Among 10 crystals that contain caesium, we look for one that reaches an electronic permittivity of 2.720, within 0.040, calculating each candidate with PBE in the unnamed plane-wave code.

We know the band gap of each candidate from earlier calculations, and the table shows these values.

| candidate | structure | band gap (eV) |
|---|---|---|
| Cs2PtF6 | P-3m1 | 2.6 |
| CsKSn4Cl10 | I422 | 3.0 |
| Cs2PtBr3Cl3 | R3m | 1.8 |
| Cs2RbF3 | I4/mmm | 5.2 |
| Cs2ZrCl6 | Fm-3m | 3.7 |
| CsKPdBr4 | Pmmm | 1.3 |
| Cs4TiGeCl12 | R-3m | 2.3 |
| CsF | rock salt | 5.3 |
| CsAlBrF2 | Imm2 | 2.9 |
| CsBe2BO3F2 | R32 | 5.9 |

Earlier results for crystals that contain caesium show that those with a larger band gap mostly have a lower electronic permittivity, and this guides the choice of the next candidate. The search starts with Cs2RbF3, whose electronic permittivity comes out as 2.223. The value falls short, so the search moves to a smaller band gap. Cs2ZrCl6, at 3.7 eV, returns 2.747. So the search ends here, with the crystal it looks for.